Target: a lattice parameter a of 5.9528 Å for Ga3AsN2 (R3), within 0.0030 Å. Setting to vary: pressure. Each value is calculated with r2SCAN in VASP 6.6.1. The setting is limited to a fixed set. It can take 0, 1.5, 3 and 4.5 GPa, and nothing in between.

We start at 1.5 GPa. The result is 5.9760 Å. The current result is too high. We know that pressure usually shortens the lattice parameters. So we move to 4.5 GPa. The result there is 5.9310 Å. Draw a straight line through the last two points. It hits the target near 3.0 GPa. The next run is at 3 GPa and gives 5.9530 Å. This meets the target of 5.9528 Å. The search took three runs.

All runs so far are collected in the table below, in order.

| pressure (GPa) | a (Å) |
|---|---|
| 1.5 | 5.9760 |
| 4.5 | 5.9310 |
| 3 | 5.9530 |